This page records a search for the strain along [100] under uniaxial stress that brings the uniaxial stress of In4Sb2AsP (Pm) to −0.35 GPa (tolerance 0.07 GPa), using PET-OMAD-S in UPET. I have -2, -1, +1 and +2 % to choose from when setting up runs, and nothing in between.

I started at −2 %, which gives −0.69 GPa.

The result so far is too low. Since more stretching needs more tensile stress, I moved to −1 %, which gives −0.36 GPa. This lies within the tolerance, which ends the search after two runs.